The aim is to find, among 12 crystals of space group Pa-3, one whose shear modulus equals 160.7 GPa within 4.0 GPa. Candidates are calculated one at a time with PBEsol, using VASP 6.6.1. Values of formation energy for all candidates, known from earlier calculations, are collected in the table below.

```
candidate	formation energy (eV/atom)
CdSe2	-0.3198
ZnSe2	-0.3369
NiAs2	-0.2915
PtSe2	-0.2436
RuO2	-1.1113
RuSe2	-0.4868
OsTe2	-0.1153
RuS2	-0.7050
PtP2	-0.7838
FeSe2	-0.4500
CuS2	-0.1949
PtAs2	-0.5501
```

For crystals of space group Pa-3, earlier results indicate that the shear modulus is mostly lower where the formation energy is higher. This trend guides the search.

For PtSe2, the first candidate, the shear modulus comes out as 38.3 GPa. Being below the target, the result calls for a lower formation energy. The next candidate, RuO2 at -1.1113 eV/atom, gives 162.2 GPa. This crystal meets the target, and no further candidates are examined.